# Selecting one of the crystals of space group R3m that contain calcium by its volume per atom

The question is which of 11 crystals of space group R3m that contain calcium has a volume per atom of 54.9 Å³, within 2.0 Å³. The volume per atom was calculated for one candidate at a time, with PET-OMAD-S in UPET.

For guidance, the table gives the known mean atomic mass of every candidate.

| candidate | mean atomic mass (u) |
|---|---|
| Ca3AsPO8 | 27 |
| CaSiGe | 47 |
| CaScTlN2 | 63 |
| CaInAs | 77 |
| SrCaPt3O8 | 65 |
| CaSnPN | 51 |
| Ca4In4SbAs3 | 81 |
| CaTiPN | 33 |
| K2Ba3Sr2Ca | 88 |
| SrCaTeS | 72 |
| CaZrPN | 44 |

The choice of the next candidate is guided by earlier results for crystals of space group R3m that contain calcium, in which a higher mean atomic mass mostly coincided with a larger volume per atom.

For the first candidate, CaZrPN, the volume per atom comes out as 16.4 Å³.

That is too low, so the next candidate should have a higher mean atomic mass: K2Ba3Sr2Ca, at 88 u. It gave 57.2 Å³.

Draw a straight line through the last two points. It reaches the target at a mean atomic mass of roughly 86 u. Ca4In4SbAs3, at 81 u, is the closest match left. It gives 27.6 Å³.

I have to report that the search did not turn up the crystal. From the data collected so far, and following the selection rule, its mean atomic mass ought to lie between 81 u and 88 u. No candidate that has not yet been tried sits in that window. For reference, the closest result was 57.2 Å³ for K2Ba3Sr2Ca.